We search among 9 crystals of four elements for one with a Debye temperature of 309.7 K. A difference of 10.0 K is allowed. Each candidate is calculated in turn with SevenNet-l3i5+D3(BJ) in SevenNet 0.13.0.

For each candidate, earlier calculations provide the mean nearest-neighbour distance. The following table collects them.

| candidate | structure | mean nearest-neighbour distance (Å) |
|---|---|---|
| RbHf2AlO6 | P4/mmm | 2.0271 |
| ZrHfGe2O8 | I-4 | 1.8462 |
| AlGaIn2O6 | Cm | 1.9562 |
| Ga3In2As4N | R3m | 2.3490 |
| ScBe2N2Cl | P-6m2 | 1.9132 |
| AlInCu2Te4 | I-4 | 2.5994 |
| LuAlGa2S6 | R3 | 2.4082 |
| Ba2ZrPbO6 | P4/mmm | 2.2974 |
| SiGeSn2O8 | I-4m2 | 1.7670 |

Earlier results for crystals of four elements show a pattern. Those with a larger mean nearest-neighbour distance mostly have a lower Debye temperature. We use this to choose the next candidate.

First we calculate AlInCu2Te4. Its Debye temperature is 200.8 K. The value is below the target. Next comes LuAlGa2S6, whose mean nearest-neighbour distance is smaller at 2.4082 Å. The result is 304.9 K. The result is close enough to 309.7 K, and the search stops here.